The aim was to find the biaxial strain in the (001) plane for which CaF2 (fluorite) has a minimum direct gap of 10.08 eV, to a tolerance of 0.02 eV. Calculations were carried out with mBJ in VASP. Prior to these calculations, all structures were relaxed with PBEsol. Runs are available at -2.4, -1.2, 0, +1.2 and +2.4 % and at no other settings.

The first calculation, at +1.2 %, gave 10.21 eV. The value is too high, and one point alone does not indicate the direction of the trend. A second run at 0 % gave 10.34 eV. A straight line through the last two points reaches the target at about +2.4 %. The nearest available setting is +2.4 %, which gave 10.09 eV. This meets the target: at +2.4 %, the value is 10.09 eV, reached after three runs.